**Finding the share of In replaced by Ga at which AlIn4As3P2 (Cm) reaches a given lattice parameter a**

We want to find the share of In replaced by Ga that brings the lattice parameter a of AlIn4As3P2 (Cm) to 20.48 Å, with a tolerance of 0.06 Å, using PBEsol calculations in VASP. The setting cannot be varied freely here, because results can be obtained at 0, 25, 50, 75 and 100 % and at no other values.

At 50 %, the starting point, the result is 21.13 Å. We are above the target and do not yet know the direction to move in, so we calculate at 75 % as well and get 20.76 Å. A straight line through the last two runs reaches the target at about 94 %. The nearest available setting is 100 %, and it gives 20.48 Å. The result is within the tolerance of the target, so we stop here, having made three runs.